The mean nearest-neighbour distance of SnSeS (single layer) depends on the biaxial strain in its plane. The aim is a value of 2.6561 Å, within 0.0020 Å. The runs use PET-OMAD-S in UPET. Calculations are available only at 0, +1, +2 and +3 %.

Run 1 is at 0 % and gives 2.6256 Å. A result that is too low calls for a change of setting. The change is chosen because stretching a crystal usually moves its atoms apart. +2 % is taken next. It yields 2.6465 Å.

By a straight line through the last two results, the target lies at about +2.9 %. Of the available settings, +3 % is nearest. It yields 2.6571 Å. The target of 2.6561 Å is reached within the tolerance. The search ends after three runs.